### Adjustment of share of Ga replaced by Al to obtain a prescribed lattice parameter a for Ga3Se2S (single layer)

The target is a lattice parameter a of 3.6510 Å for Ga3Se2S (single layer), with an accepted deviation of 0.0010 Å. The required share of Ga replaced by Al is found from a series of LDA calculations in CP2K 2026.2. Runs are restricted to the settings 0, 33.3, 66.7, 83.3 and 100 %.

A first calculation at 100 % yields 3.6325 Å. The first run was made at the extreme setting of the range, and the value obtained there was too low. Only settings on one side remain, so 66.7 % is run next. It gives 3.6410 Å. A linear estimate places the target at about 28 %. Since 33.3 % is the nearest setting available, the next run is made there, with a result of 3.6512 Å. This is within the tolerance around the target of 3.6510 Å, and the search is ended after three runs.